**Searching crystals that contain nitrogen for a given band gap**

Search among 12 crystals that contain nitrogen for a band gap of 1.262 eV, within 0.100 eV. Each band gap is calculated separately, with r2SCAN in GPAW. A relaxation with PBEsol preceded these calculations. The table gives the mean atomic mass, known for all candidates.

```
candidate          mean atomic mass (u)
Zr3Si3N8 (R-3m)                      34
Hf4C3N (Pm-3m)                       96
GaAlN2 (R3m)                         31
GaInAsN (R3m)                        68
NbN (WC type)                        53
TaNbN2 (P-3m1)                       75
Al5InN6 (R3)                         28
GaInAsN (P3m1)                       68
ZrHf5C2N4 (P-3m1)                    89
AlGa9In2N12 (Cm)                     44
Ga3AlN4 (P3m1)                       37
YScAlN3 (Imm2)                       34
```

The choice rests on earlier results for crystals that contain nitrogen. In these, the band gap mostly falls as the mean atomic mass rises.

The search begins with NbN, whose band gap is 0.000 eV. The result is below the target. So the next pick is GaAlN2, with a lower mean atomic mass of 31 u. It gives 3.357 eV. From the last two results, a straight line gives a mean atomic mass of about 45 u. The candidate AlGa9In2N12, at 44 u, is nearest. It gives 2.052 eV. After three runs, no crystal was found. The wanted crystal should have a mean atomic mass from 44 u to 53 u. This follows from the results and from the rule that guided the search. None of the remaining candidates falls in that window. The nearest value came from AlGa9In2N12: 2.052 eV.